Among 14 crystals that contain aluminium, one with a minimum direct gap within 0.2 eV of 3.2 eV is sought. Calculations with RPBE in Quantum ESPRESSO are run for one candidate at a time. All structures were first relaxed with PBEsol, and these relaxed structures were used here.

Already available for all candidates is the mean atomic mass, given in this table.

```json
[
  {"candidate": "AlIn2Sb3", "structure": "P3m1", "mean atomic mass (u)": 104},
  {"candidate": "AlBO3", "structure": "R-3c", "mean atomic mass (u)": 17},
  {"candidate": "ScAlInN3", "structure": "Cm", "mean atomic mass (u)": 38},
  {"candidate": "Ga3AlN4", "structure": "P-4m2", "mean atomic mass (u)": 37},
  {"candidate": "Al2O3", "structure": "Pbcn", "mean atomic mass (u)": 20},
  {"candidate": "AlGa3O6", "structure": "R3", "mean atomic mass (u)": 33},
  {"candidate": "AlSb", "structure": "wurtzite", "mean atomic mass (u)": 74},
  {"candidate": "Y2ScAlN4", "structure": "R3m", "mean atomic mass (u)": 38},
  {"candidate": "Al2GaSb3", "structure": "I-4m2", "mean atomic mass (u)": 81},
  {"candidate": "Al2GaAs2P", "structure": "P3m1", "mean atomic mass (u)": 51},
  {"candidate": "AlGa2AsP2", "structure": "Imm2", "mean atomic mass (u)": 51},
  {"candidate": "AlB3P4", "structure": "P-4m2", "mean atomic mass (u)": 23},
  {"candidate": "AlIn2P3", "structure": "P3m1", "mean atomic mass (u)": 58},
  {"candidate": "YScAlN3", "structure": "Imm2", "mean atomic mass (u)": 34}
]
```

Guided by earlier results for crystals that contain aluminium, the search assumes that a higher mean atomic mass mostly means a smaller minimum direct gap.

Starting with AlB3P4, the calculation gives 0.6 eV.

The result falls short of the target. Moving to a lower mean atomic mass, the next candidate is AlBO3 (17 u), which gives 6.1 eV.

A linear estimate from the last two results gives a mean atomic mass of about 20 u. With 20 u, Al2O3 is the closest of the remaining crystals, and it yields 5.7 eV.

No crystal was found. The search rule, together with the values computed so far, places the wanted mean atomic mass between 20 u and 23 u. None of the candidates not yet computed lies in this window. For reference, the nearest result was that of Al2O3: 5.7 eV.